Which biaxial strain in the (110) plane brings the strain normal to the plane of AlCuS2 (I-42d) to 1.385 %, within 0.300 %? PET-OMAD-S calculations in UPET 0.3.1 are made at several settings to find out. Runs are available only at -3, -1.5, +1.5 and +3 %.

The first run, at +3 %, gives -2.443 %. It is known that a crystal that is stretched in a plane usually gets thinner across it. The value so far being too low, -1.5 % was chosen next and gave 1.338 %. The target of 1.385 % is met within the tolerance, and the search is complete.